Target surface energy among films with (11-20) faces

The aim is to find, among 9 films with (11-20) faces, a crystal whose surface energy is 3.0 J/m² within 0.1 J/m². Each candidate is calculated in turn with PBEsol in Quantum ESPRESSO 7.5. Previous calculations give the mean nearest-neighbour distance of all candidates. They are shown in the following table.

| candidate | crystal structure | film | mean nearest-neighbour distance (Å) |
|---|---|---|---|
| CdPbTe2(11-20) | R-3m | 4.4 Å | 2.834 |
| TiP(11-20) | P6_3/mmc | 6.9 Å | 2.367 |
| FeCo2(11-20) | P-3m1 | 6.2 Å | 2.379 |
| GaInBi2(11-20) | P3m1 | 6.9 Å | 2.779 |
| ScAlO3(11-20) | R3c | 10.1 Å | 1.895 |
| Ni2Pd(11-20) | CdI2 type | 6.5 Å | 2.406 |
| V2PC(11-20) | P6_3/mmc | 7.6 Å | 2.075 |
| Ti2CN(11-20) | R-3m | 6.0 Å | 1.998 |
| Sc4CdPb(11-20) | P-6m2 | 5.0 Å | 3.000 |

Among films with (11-20) faces, a larger mean nearest-neighbour distance mostly goes with a lower surface energy. This is known from earlier results. We use it to choose the next candidate. The first candidate is Ni2Pd(11-20), with a surface energy of 2.2 J/m². Too low a result calls for a smaller mean nearest-neighbour distance. The candidate V2PC(11-20), at 2.075 Å, gives 2.9 J/m². This crystal is the one that was sought. Its value matches the target of 3.0 J/m² within the tolerance.